To see where the mean nearest-neighbour distance of Mg2Si (antifluorite) comes to 2.7339 Å within 0.0100 Å, I varied the share of Mg replaced by Zn and calculated each case with PBEsol in the unnamed code. Runs are possible only at 0, 25, 50, 87.5 and 100 %.

I began with 25 %, which gave 2.6870 Å. That is too low, and from one run I couldn't tell which way to go, so I tried 50 % next. It gave 2.6164 Å.

Following a straight line through the last two results, I expected the target near 8 %. So I tried 0 %, the nearest setting, and got 2.7391 Å. This is close enough to 2.7339 Å, and the search ended with that run.